The question here is which biaxial strain in its plane brings the electron affinity of ZrHf2S6 (single layer) to 5.22 eV within 0.01 eV, and we address it with PBEsol in VASP. Runs were possible at -0.75, 0, +0.75 and +1.5 % and at no other settings, which limits the question to these points.

The first run, at −0.75 %, gives 5.29 eV. With the first run at a limit of the range and its value too high, the search could move in one direction only. It turned next to +0.75 %, and the result was 5.22 eV. This meets the target of 5.22 eV within the tolerance, and the search stops.